# Determination of the strain along [11-20] under uniaxial stress at which TaWSe4 (P-6m2) attains a given volume per atom

For TaWSe4 (P-6m2), the volume per atom depends on the strain along [11-20] under uniaxial stress. The aim is to find the setting that gives 20.459 Å³ within a tolerance of 0.020 Å³, and PBE+D3(BJ) calculations in VASP 6.6.1 are used for this. Only a limited set of settings is available for the calculations, namely -1, 0, +1 and +2 %.

First, the calculation is carried out at 0 %. The result is 20.599 Å³. The next setting is fixed by the observation that stretching a crystal usually gives it more volume. As the present value is too high, the run is made at −1 %. It gives 20.467 Å³. The target of 20.459 Å³ is thus met within the tolerance, and the search is complete after two runs.